# Which of the crystals of space group Fd-3m that contain oxygen has the density we want

The goal is to find, among 9 crystals of space group Fd-3m that contain oxygen, one with a density of 10.878 g/cm³ to within 0.200 g/cm³. We compute the density candidate by candidate, using PBEsol in CP2K 2026.2.

For every candidate, we already know the mean atomic mass, listed here:

\begin{tabular}{lr}
\hline
candidate & mean atomic mass (u) \\
\hline
Os2Bi2O7 & 82.8 \\
SnO2 & 50.2 \\
TiO2 & 26.6 \\
La2Ti2O7 & 44.1 \\
Ca2Ta2O7 & 50.4 \\
TaAgO3 & 67.4 \\
Sc2Ti2O7 & 27.1 \\
VAgO3 & 41.4 \\
CsGaO2 & 58.7 \\
\hline
\end{tabular}

Earlier results for crystals of space group Fd-3m that contain oxygen show that those with a higher mean atomic mass mostly have a higher density, so we use that to choose.

The first candidate is SnO2, and it gives 2.821 g/cm³. Below the target. Next is TaAgO3, whose mean atomic mass is higher at 67.4 u, giving 8.036 g/cm³. If the change between the last two results were linear, the target would sit at a mean atomic mass of about 76.8 u. Among those left, Os2Bi2O7 is closest at 82.8 u. It gives 10.774 g/cm³. This is the crystal that meets 10.878 g/cm³, and we stop.